### Finding a target maximum zone-centre phonon frequency without LO shift among crystals of four elements

Out of 10 crystals of four elements, we look for a crystal whose maximum zone-centre phonon frequency without LO shift comes to 241.02 cm⁻¹, allowing 30.00 cm⁻¹. Its maximum zone-centre phonon frequency without LO shift is computed candidate by candidate with PBE in VASP. Each candidate's bulk modulus is available from earlier calculations, and the table that follows sets these values side by side.

| candidate | bulk modulus (GPa) |
|---|---|
| Cd2HgTe2Se (P3m1) | 37.4 |
| SrCoAgAs2 (P4/nmm) | 79.2 |
| MgTiB2O6 (R-3) | 141.1 |
| ScAl2GaN4 (Pm) | 169.2 |
| Na4VSbAs4 (I222) | 26.1 |
| MgSi2SnO7 (C2) | 148.1 |
| Cd3Hg2Se2S3 (R3m) | 48.7 |
| GaIn2As2P (Imm2) | 55.4 |
| MgZn4Te4Se (Imm2) | 43.2 |
| Ca2ScTaO6 (Pmm2) | 105.7 |

Since earlier results for crystals of four elements show that a higher bulk modulus mostly goes with a higher maximum zone-centre phonon frequency without LO shift, the bulk modulus of each candidate serves as a guide in choosing which one to try. We start with Cd2HgTe2Se, for which the calculation gives 155.46 cm⁻¹. Since the value lies below the target, we turn to a crystal with a higher bulk modulus, namely Cd3Hg2Se2S3 with 48.7 GPa, and obtain 268.78 cm⁻¹. With that, the search is over, since this crystal matches the target within the tolerance after two runs.